Among 10 crystals that contain tellurium, we want one with a minimum direct gap of 0.711 eV, give or take 0.040 eV. The calculations use SCAN in GPAW and treat one candidate per run. The relaxation of the structures was carried out with r2SCAN+D3(BJ), before the calculations reported here.

The table below lists the mean atomic mass of each candidate, which is already known.

<table>
<tr><th>candidate</th><th>structure</th><th>mean atomic mass (u)</th></tr>
<tr><td>GaIn3Te4</td><td>Pm</td><td>116</td></tr>
<tr><td>GaTeCl</td><td>Pnnm</td><td>78</td></tr>
<tr><td>WTeS</td><td>R3m</td><td>114</td></tr>
<tr><td>GaTe</td><td>C2/m</td><td>99</td></tr>
<tr><td>WMoTe2S2</td><td>Cm</td><td>100</td></tr>
<tr><td>ScInTe3</td><td>P3m1</td><td>109</td></tr>
<tr><td>Ga2TeS</td><td>R3m</td><td>75</td></tr>
<tr><td>Ga3InTe4</td><td>P3m1</td><td>104</td></tr>
<tr><td>Ga2TeSe</td><td>P6_3mc</td><td>87</td></tr>
<tr><td>WMoTe2Se2</td><td>P-6m2</td><td>115</td></tr>
</table>

Earlier results for crystals that contain tellurium show that those with a higher mean atomic mass mostly have a smaller minimum direct gap. This guides which candidate to try next.

The first candidate is ScInTe3, and its minimum direct gap comes out as 0.763 eV. That is too high, so the next candidate has a higher mean atomic mass: WTeS, with 114 u. It gives 1.584 eV. With WTeS, the value moved away from the target instead of toward it. The mean atomic mass alone does not decide the outcome, and we continue. Since the value is too high, we pick GaIn3Te4, whose mean atomic mass is higher at 116 u. The calculation gives 0.436 eV. The target lies above this result, so the search continues with WMoTe2Se2, which has a lower mean atomic mass of 115 u. It yields 0.685 eV. Its result is within the tolerance, so the search stops here with this crystal as the answer.